In this example, runs with rVV10 in Quantum ESPRESSO 7.5 are made at different settings of number of layers until the ionisation energy of PtS2 (CdI2 type) lies within 0.1 eV of 6.5 eV. The crystal structures were relaxed beforehand with PBE+D3(BJ). Runs can be carried out at 1, 2, 3 and 4 layers, and at no other setting.

The first run, at 4 layers, gives 5.5 eV. Since the first run sat at the end of the available range and fell short of the target, the remaining candidates all lie on one side. 3 layers is taken next and yields 5.6 eV.

Continuing in the same direction, the next run is at 2 layers, giving 5.7 eV. The value moved toward the target without reaching it, so we continue to 1 layer. The result is 6.5 eV. The target is reached within the tolerance after four runs, and the search ends here.